# Searching films with (11-20) faces that contain chlorine for a target ionisation energy

Which of the 13 films with (11-20) faces that contain chlorine reaches an ionisation energy of 4.2 eV, within 0.1 eV, follows from calculations with PBEsol in VASP, run for one candidate at a time. The following table gives the mean nearest-neighbour distance of each candidate from earlier calculations.

```
candidate          crystal structure    film  mean nearest-neighbour distance (Å)
Ca2SbCl(11-20)                  P3m1   4.6 Å                               2.7885
Cd2AsCl(11-20)                   R3m   4.4 Å                               2.5271
Ba2PCl(11-20)                   R-3m   4.6 Å                               2.9458
Cd2PCl(11-20)                   P3m1   8.6 Å                               2.4898
Li3AgPCl(11-20)                  R3m  10.6 Å                               2.3945
Ag2BrCl(11-20)                  R-3m   3.9 Å                               2.5132
LiAg2BrCl2(11-20)               P3m1   5.8 Å                               2.4573
LiAgCl2(11-20)                  R-3m   7.4 Å                               2.4313
K2BrCl(11-20)                   R-3m   9.0 Å                               3.0733
Na4TlBrCl4(11-20)               R-3m   8.1 Å                               2.7533
Ba2TlPCl2(11-20)               P-6m2   8.9 Å                               2.9870
CsClO3(11-20)                    R3m   6.3 Å                               1.8117
MgCdAsCl(11-20)                 P3m1   6.6 Å                               2.4884
```

Earlier results for films with (11-20) faces that contain chlorine show that those with a larger mean nearest-neighbour distance mostly have a lower ionisation energy. This guides the choice of candidates. Starting with CsClO3(11-20), the search obtains 6.4 eV. The value is too high, so LiAgCl2(11-20), with a larger mean nearest-neighbour distance of 2.4313 Å, comes next and gives 5.9 eV. That is too high, so the next candidate has a larger mean nearest-neighbour distance: Ba2TlPCl2(11-20), with a mean nearest-neighbour distance of 2.9870 Å. It gives 2.9 eV. A straight line through the last two results puts the target at a mean nearest-neighbour distance of about 2.7462 Å. Among the remaining candidates, Na4TlBrCl4(11-20) comes nearest (2.7533 Å) and gives 5.8 eV. A linear estimate from the last two results places the target near a mean nearest-neighbour distance of 2.8822 Å. The closest candidate left is Ba2PCl(11-20), at 2.9458 Å, which yields 3.0 eV. By a linear estimate, the target corresponds to a mean nearest-neighbour distance of about 2.8633 Å. Of the candidates left, Ca2SbCl(11-20) with 2.7885 Å comes closest and returns 4.2 eV. The crystal therefore fits the target, which ends the search.